**Band gap of crystals of four elements: selection of a candidate**

Which of 12 crystals of four elements has a band gap of 1.0 eV, within 0.1 eV? Candidates are calculated one at a time with TPSS in VASP. The crystal structures had been relaxed with LDA before these calculations. The mean atomic mass of each candidate is already known and is listed below.

```
candidate,mean atomic mass (u)
Nb2W3C2N3 (Pm),80.34
Sr2ZrTiO6 (P4/mmm),41.03
AlIn2As2P (Cm),72.91
Cd4SnTe2S3 (I4mm),91.97
PdPtSe2S2 (P2_1/c),87.26
Hf2GeSnO8 (Immm),56.36
BaSr2Ti3O9 (P-3m1),40.01
SiGeSnO6 (P2),35.05
BaSrHf2O6 (Fm-3m),67.79
ScZnAlO4 (R3m),28.76
Sc4CdSnC2 (P-6m2),54.37
Ga2InSbAs2 (P3m1),87.64
```

For crystals of four elements, earlier results indicate that the band gap is mostly smaller when the mean atomic mass is higher. This rule guided the next choice.

The search begins with SiGeSnO6, which gives 3.4 eV. The value is above the target, and AlIn2As2P, with a higher mean atomic mass of 72.91 u, is tried next. It gives 1.0 eV. The result matches the target of 1.0 eV, so this is the crystal sought. The search took two runs.